Matching a prescribed estimated Vickers hardness within a set of crystals of space group P-43m

I want to find, among 11 crystals of space group P-43m, one with an estimated Vickers hardness of 3.8 GPa, within 0.7 GPa. I compute the candidates one after another with PET-OMAD-S in UPET.

Earlier calculations give the following bulk modulus for the candidates.

| candidate | bulk modulus (GPa) |
|---|---|
| InB3N4 | 270 |
| AlGa3P4 | 79 |
| Al4PN3 | 157 |
| Al3BP4 | 97 |
| InB3As4 | 103 |
| Al4SbAs3 | 62 |
| In3BSb4 | 52 |
| Si3C5 | 232 |
| InB3P4 | 125 |
| Ga4SbAs3 | 60 |
| In4P3N | 77 |

Among crystals of space group P-43m, a higher bulk modulus has mostly gone with a higher estimated Vickers hardness in earlier results. I let this guide my choice. For the first candidate, InB3N4, the result is 23.6 GPa. The value is above the target. I move to InB3P4, whose bulk modulus is lower (125 GPa), and obtain 10.7 GPa. Since the result exceeds the target, I choose In4P3N, with a lower bulk modulus of 77 GPa. It yields 5.4 GPa. A straight line through the last two results puts the target at a bulk modulus of about 63 GPa. Among the remaining candidates, Al4SbAs3 comes nearest (62 GPa). It gives 5.2 GPa. With the result above the target, I go to a lower bulk modulus and calculate In3BSb4 (52 GPa). It gives 3.4 GPa. This is the crystal sought. The search is complete.